**Controlling the volume per atom of ScTiC2 (R-3m) by strain along [0001] under uniaxial stress**

For ScTiC2 (R-3m), we seek the strain along [0001] under uniaxial stress at which the volume per atom comes to 11.48 Å³ within 0.01 Å³, using SevenNet-l3i5 calculations in SevenNet. Calculations are available only at -2, -1, 0, +1 and +2 %, so the answer must be chosen from these settings.

The search begins at 0 % with a value of 11.36 Å³. It is known that stretching a crystal usually gives it more volume. The present value is too low, so the search moves to +1 % and obtains 11.43 Å³. A linear estimate from the last two results puts the target at about +1.7 %, so the run is made at +2 %, the closest setting available, and gives 11.49 Å³. With this result inside the tolerance, the search stops.